### Finding the biaxial strain in the (0001) plane at which AlGa2In3P6 (P31m) reaches a target in-plane stress

The question is at which biaxial strain in the (0001) plane the in-plane stress of AlGa2In3P6 (P31m) reaches 1.44 GPa, within 0.30 GPa. We answer it with GFN1-xTB calculations in tblite 0.8.0. Only -2, -1, +1 and +2 % are possible settings for a run here.

Starting from -2 %, we obtain -3.03 GPa. So far the result is too low. The physics helps here: more stretching needs more tensile stress. Following that, we run -1 % and obtain -1.48 GPa. A straight line through the last two runs reaches the target at about +0.9 %. The nearest available setting is +1 %, and it gives 1.35 GPa. This is close enough to 1.44 GPa, within the tolerance. The search ends after three runs.

The following table puts the runs described above side by side, in the sequence they were made.

| strain (%) | in-plane stress (GPa) |
|---|---|
| -2 | -3.03 |
| -1 | -1.48 |
| 1 | 1.35 |